**Finding the biaxial strain in the (0001) plane that gives Li8HfO6 (R-3) a wanted minimum direct gap**

Using AM05 in Quantum ESPRESSO, the minimum direct gap of Li8HfO6 (R-3) is calculated at several values of the biaxial strain in the (0001) plane until it comes to 5.542 eV, within 0.030 eV. Structural relaxation was done first, with PBEsol, and the calculations here were run on the resulting structures. The calculations are limited to -1.5, 0, +1.5 and +3 %, and no other settings are possible.

Starting at 0 %, the value comes out as 5.764 eV.

The value is above the target. With a single point the direction is not yet known, so we try +1.5 % next and get 5.541 eV.

That is close enough to the target 5.542 eV, and the search ends after two runs.

If the runs are interpolated, the value 5.542 eV is reached at roughly +1.49 %.